Among 13 crystals that contain gold, which one has a product of resistivity and mean free path of 11.9 ×10⁻¹⁶ Ω m² (within 0.4 ×10⁻¹⁶ Ω m²)? We compute candidates singly with PBEsol in the unnamed plane-wave code.

The table below lists the volume per atom for each candidate, taken from earlier calculations.

| candidate | structure | volume per atom (Å³) |
|---|---|---|
| Au2Sn | I4/mcm | 20.863 |
| In2Au2SnSb | P-4m2 | 24.384 |
| InAu3 | Pmm2 | 18.128 |
| Cu3Au | Pmm2 | 12.940 |
| In2Au | P4/mmm | 22.592 |
| ZrAu2 | I4/mmm | 18.257 |
| AuPt | P4/nmm | 15.989 |
| NaAu | Fd-3m | 19.346 |
| InAu2Pd | P3m1 | 17.489 |
| AuPdSiSb | P3m1 | 19.156 |
| VAu | P4/nmm | 15.039 |
| BaAuSi2Ge | I4mm | 20.779 |
| AuPdSn4 | P4/mmm | 23.499 |

Earlier results on crystals that contain gold guide the search. In that group, crystals whose volume per atom is larger mostly have a larger product of resistivity and mean free path.

The search begins with Cu3Au and obtains 8.4 ×10⁻¹⁶ Ω m². The result falls short of the target. Next comes VAu, whose volume per atom is larger at 15.039 Å³, and it yields 9.3 ×10⁻¹⁶ Ω m². A straight line through the last two results places the target at a volume per atom of about 21.103 Å³. Among the remaining candidates, Au2Sn comes nearest, with 20.863 Å³, and gives 12.1 ×10⁻¹⁶ Ω m². This meets the target 11.9 ×10⁻¹⁶ Ω m², so this crystal is the one we look for. The search ends after three runs.